# Finding the pressure that gives Cd4Te3Se (R3m) a chosen band gap

Here the task is to find the pressure that brings the band gap of Cd4Te3Se (R3m) to 0.547 eV, with a tolerance of 0.010 eV. The runs are done with PBEsol in SIESTA 5.4.2. Keep in mind that the only settings I am able to compute are 0, 2, 4 and 6 GPa.

To start, I take 0 GPa and get 0.383 eV. My first run used a setting at one end of the range, and the value came out too low. That leaves settings on one side only, so I try 4 GPa next, which gives 0.542 eV. The result lies within the tolerance of the target, so I am done after two runs.